The task is set for MgGeO3 (C2/c). At which strain along [001] under uniaxial stress does its volume per atom come to 11.14 Å³, within 0.01 Å³? Calculations with PBEsol in GPAW 26.7.0 are used to answer this. Available settings: 0, +1.2, +2.4 and +3.6 %. No other settings can be run.

At 0 %, a first value of 11.03 Å³ is obtained.

The present value is too low. The side to search is set by a known relation: stretching a crystal usually gives it more volume. Accordingly +1.2 % is used. It yields 11.10 Å³.

From a linear estimate, the target is expected near +1.9 %. So +2.4 % is used, as the closest setting. The result is 11.16 Å³.

No setting meets the tolerance. The target of 11.14 Å³ lies between the results of +1.2 % and +2.4 %, which are neighbours among the available settings. Neither result is close enough. The nearest is obtained with +2.4 %, at 11.16 Å³. A straight line between the two results reaches the target at about +2.0 %.